Which of 9 crystals of space group Amm2 has an effective hole mass of 0.35 mₑ, within 0.05 mₑ? Candidates were calculated one at a time with r2SCAN in VASP. The structures used here came from an earlier relaxation with PBE.

Values of the band gap from earlier calculations are given below for all candidates.

```
candidate,band gap (eV)
Zn3CdSe4,1.36
Zn3CdS4,2.09
Zn3CdO4,0.63
MgTa2SnO8,2.62
KLaZr2O6,3.78
ScBi3Se2O4,1.54
Zn3CdTe4,1.34
ScNbPb2O6,3.22
NbSb2AsO10,1.71
```

Among crystals of space group Amm2, earlier results had shown that the effective hole mass was mostly larger where the band gap was larger. The candidates were picked with this in mind.

The search began with MgTa2SnO8, which gave 1.52 mₑ.

Being too high, the result pointed to a smaller band gap. Zn3CdO4 (0.63 eV) was calculated next and gave 0.37 mₑ.

The target was met by Zn3CdO4, at 0.37 mₑ, after two runs.